## Finding the biaxial strain in the (11-20) plane that gives Ba2Ag2BiP (P-6m2) a wanted in-plane stress

We want the in-plane stress of Ba2Ag2BiP (P-6m2) to come to −0.6 GPa, within 0.1 GPa, by changing the biaxial strain in the (11-20) plane. Calculations with PET-MAD-S 1.6 in UPET 0.3.1 show when it does. Only the settings -1.5, -0.75, +0.75 and +1.5 % are available for runs.

The search begins at +0.75 %, which gives 0.5 GPa. The value is too high. Since more stretching needs more tensile stress, the next setting to try is −1.5 %, which gives −1.3 GPa.

From the last two runs, a linear estimate puts the target at about −0.62 %. At −0.75 %, the nearest available setting, the result is −0.6 GPa. This is within the tolerance, so the search stops here.